## Screening crystals of space group R-3m that contain ruthenium by mean nearest-neighbour distance

For 10 crystals of space group R-3m that contain ruthenium, r2SCAN calculations in the unnamed code determine the mean nearest-neighbour distance one crystal at a time until one matches 2.741 Å within 0.030 Å.

The following table gives the known mean atomic mass for all candidates.

<table>
<tr><th>candidate</th><th>mean atomic mass (u)</th></tr>
<tr><td>Co3Ru2Si10</td><td>44</td></tr>
<tr><td>PdRuO2</td><td>60</td></tr>
<tr><td>FeCoRuGe</td><td>72</td></tr>
<tr><td>Nb3Ru2N5</td><td>55</td></tr>
<tr><td>RuW</td><td>142</td></tr>
<tr><td>CoPd2RuSi8</td><td>50</td></tr>
<tr><td>RhRu</td><td>102</td></tr>
<tr><td>Al2RuB6</td><td>24</td></tr>
<tr><td>AgRu</td><td>104</td></tr>
<tr><td>Ru</td><td>101</td></tr>
</table>

This trend holds for crystals of space group R-3m that contain ruthenium in earlier results: as the mean atomic mass gets higher, the mean nearest-neighbour distance mostly gets larger. It guides which candidate comes next.

1. The first candidate is Nb3Ru2N5, with a mean nearest-neighbour distance of 2.149 Å.
2. The result falls short of the target. We pick RuW, with a higher mean atomic mass of 142 u, and obtain 2.746 Å.

With 2.746 Å, RuW meets the target of 2.741 Å. The search takes two runs.